**Which of the crystals that contain silicon has the wanted effective hole mass**

Among 13 crystals that contain silicon, we look for one with an effective hole mass within 0.100 mₑ of 2.126 mₑ. Calculations with PBEsol in VASP 6.6.1 are run for one candidate at a time. The geometry of each crystal was taken from a previous relaxation with PBE. The table below lists the minimum direct gap of every candidate, taken from earlier calculations.

| candidate | structure | minimum direct gap (eV) |
|---|---|---|
| Si2GeSnO8 | Pm | 2.0 |
| Mg2SiGeO6 | R3 | 4.5 |
| Si3Ge2O10 | C2 | 4.4 |
| Si7SnC8 | Pm | 1.5 |
| Hf2SiN4 | Cc | 2.4 |
| Si2Ge | C2/c | 0.4 |
| Si4SnC5 | P3m1 | 2.3 |
| SnSiO4 | C222_1 | 2.9 |
| SiSnC2 | P6_3mc | 2.0 |
| MgSiO3 | C2/m | 4.6 |
| MgZnSi4O10 | Amm2 | 4.2 |
| Si3Ge | P3 | 0.6 |
| TiNiSi | half-Heusler | 1.3 |

For crystals that contain silicon, earlier results show that minimum direct gap and effective hole mass mostly rise together: a larger minimum direct gap usually means a larger effective hole mass. The choice follows from this.

For the first candidate, MgZnSi4O10, the calculation gives 3.120 mₑ. The value exceeds the target, which points to a crystal with a smaller minimum direct gap. SnSiO4 has 2.9 eV, and its calculation gives 3.972 mₑ. This runs against the rule of thumb: SnSiO4 takes us further from the target. Other factors besides the minimum direct gap play a part, so the search goes on. Since the value is too high, we choose Si3Ge, whose minimum direct gap is smaller, at 0.6 eV. Its result is 0.207 mₑ. The result is below the target. We therefore turn to a crystal with a larger minimum direct gap, namely Hf2SiN4 (2.4 eV), and obtain 2.070 mₑ. The search is therefore complete after four runs, and this crystal is the answer.